Choosing the strain along [001] under uniaxial stress to tune the transverse strain of InAs (zinc blende)

We searched for the strain along [001] under uniaxial stress that brings the transverse strain of InAs (zinc blende) to −0.918 % within 0.090 %, using r2SCANh in VASP 6.6.1. Runs are available only at -2.4, -1.2, +1.2 and +2.4 %.

A first calculation at −1.2 % yields 0.482 %. The value so far is too high. Since a crystal that is stretched in one direction usually shrinks across it, the next setting is +2.4 %, which gives −0.870 %. The result is within tolerance, which ends the search after two runs.